For 12 crystals that contain indium, the band gap is calculated successively with r2SCAN in VASP 6.6.1 until one is found with a value of 0.658 eV, within 0.070 eV.

The table below lists the mean nearest-neighbour distance of every candidate, taken from earlier calculations.

| candidate | structure | mean nearest-neighbour distance (Å) |
|---|---|---|
| AlInSn4N2 | P-6m2 | 2.59 |
| LiIn2Ir | Heusler | 2.81 |
| In2SeS2 | Imm2 | 2.52 |
| GaIn3As4 | P-43m | 2.54 |
| LiIn2Rh | Heusler | 2.80 |
| Al2InAsP2 | Cm | 2.41 |
| Al7InN8 | P3m1 | 1.90 |
| In5CuSe4S4 | Cmm2 | 2.46 |
| AlInAs2 | R3m | 2.50 |
| Sc3InN4 | P4/mmm | 2.24 |
| In4TeS3 | P2_1 | 2.58 |
| LuInN2 | I4_1/amd | 2.32 |

Among crystals that contain indium, previous calculations indicate that a larger mean nearest-neighbour distance generally accompanies a smaller band gap. The search is directed accordingly.

The initial candidate, LuInN2, gives a value of 1.550 eV.

The value lies above the target. The next candidate is therefore In2SeS2, with a larger mean nearest-neighbour distance of 2.52 Å, and its calculation yields 0.662 eV.

This crystal is therefore the one sought, and the search concludes.